Using rev-vdW-DF2 in Quantum ESPRESSO, we calculate the minimum direct gap of 11 crystals that contain tin one by one until one comes within 0.100 eV of 3.812 eV.

The table below lists the formation energy for each candidate, as found in earlier calculations.

<table>
<tr><th>candidate</th><th>structure</th><th>formation energy (eV/atom)</th></tr>
<tr><td>GeSnBi4S8</td><td>C2/m</td><td>-0.4452</td></tr>
<tr><td>SnCl2</td><td>Pnma</td><td>-1.1984</td></tr>
<tr><td>SnSe</td><td>wurtzite</td><td>-0.3066</td></tr>
<tr><td>SnF2</td><td>P2_12_12_1</td><td>-2.3830</td></tr>
<tr><td>CuSn2SbBr8</td><td>P4mm</td><td>-0.6133</td></tr>
<tr><td>SnAsSe3</td><td>R-3</td><td>-0.1310</td></tr>
<tr><td>PtSn3SeS7</td><td>P3m1</td><td>-0.4699</td></tr>
<tr><td>Sn2SbS2I3</td><td>Cmc2_1</td><td>-0.6010</td></tr>
<tr><td>ZrSn3S8</td><td>C2/m</td><td>-0.7736</td></tr>
<tr><td>MgGe2SnS5</td><td>P3m1</td><td>-0.5736</td></tr>
<tr><td>GeSnCl4</td><td>C2/m</td><td>-1.0223</td></tr>
</table>

In earlier results for crystals that contain tin, the crystals with a smaller minimum direct gap were mostly the ones with a higher formation energy, so we use the formation energy to guide the search. First up is CuSn2SbBr8, with a minimum direct gap of 0.509 eV. Since that falls short, we go for a lower formation energy. SnCl2, with a formation energy of -1.1984 eV/atom, gives 3.304 eV. That is too low, so we pick a crystal with a lower formation energy next: SnF2, whose formation energy is -2.3830 eV/atom. It gives 3.853 eV. So this crystal matches within the tolerance, and the search stops here.